The target was a maximum zone-centre phonon frequency without LO shift of 257.23 cm⁻¹, within 1.00 cm⁻¹, for KLaS2 (R-3m), to be reached by choosing the pressure. The calculations were done with PBEsol in VASP 6.6.1. The calculations could be set up only at the following settings: 0, 1.5, 3 and 4.5 GPa.

The first calculation was done at 3 GPa and gave 251.86 cm⁻¹. The value was below the target. With only one run the direction was unknown, so a second run followed at 0 GPa, giving 238.47 cm⁻¹. From the last two runs, a linear estimate placed the target near 4.2 GPa. The closest setting that could be used was 4.5 GPa, where the value was 257.83 cm⁻¹. Since this lay within the tolerance, the search was complete.